The aim is to locate the share of I replaced by Cl for which CuI (zinc blende) has a band gap of 0.70 eV, accurate to 0.03 eV, and VASP 6.6.1 calculations at the PBEsol level serve this purpose. In practice this question can only be addressed at 0, 25, 50, 75 and 100 %, since these are the only settings at which runs are possible.

At 0 %, the initial calculation yields 1.19 eV. A value that is too high at the very end of the range leaves only the settings on one side to be tried, and the search accordingly moved to 50 %, where the result was 0.71 eV. The result is therefore close enough to the target, and the search concluded after two runs.